**The transverse speed of sound of crystals of four elements and a search for a target value**

Which of 14 crystals of four elements has a transverse speed of sound of 3.30 km/s, within 0.10 km/s? I calculate the transverse speed of sound with PET-OMAD-S in UPET 0.3.1, one candidate at a time.

I do not need to calculate the mean atomic mass. It is known for all candidates and listed here.

| candidate | mean atomic mass (u) |
|---|---|
| Ga2BSbAs2 (P3m1) | 70 |
| Ga3InB2Sb6 (P3m1) | 90 |
| Si2Ge3SnN8 (R-3m) | 36 |
| Sc2Al2InN5 (C2/m) | 33 |
| Li3PSe2S2 (P-42m) | 34 |
| CdSnTeSe (P4/mmm) | 109 |
| BaCaPd4Sb4 (I4/mmm) | 109 |
| ZrTiMo2Si4 (Pmm2) | 55 |
| Ba2Mg4BiAs3 (Cm) | 81 |
| Al2In2SbAs3 (Fmm2) | 79 |
| GaIn3SbN3 (Pm) | 72 |
| Al2In2Sb3P (R3m) | 85 |
| BaSrFe4P4 (Cmmm) | 57 |
| SiGeSnN4 (Pm) | 39 |

I choose the next candidate using a trend from earlier results: in crystals of four elements, a higher mean atomic mass mostly comes with a lower transverse speed of sound.

I start with Al2In2SbAs3, whose transverse speed of sound comes out as 2.38 km/s. The result lies below the target. Next I take BaSrFe4P4, with a lower mean atomic mass of 57 u, and obtain 3.18 km/s. If I draw a straight line through the last two results, the target falls at a mean atomic mass of about 54 u. The closest remaining candidate is ZrTiMo2Si4, at 55 u, and it yields 3.34 km/s. I have found a match: ZrTiMo2Si4 gives 3.34 km/s, which meets the target. This took three runs.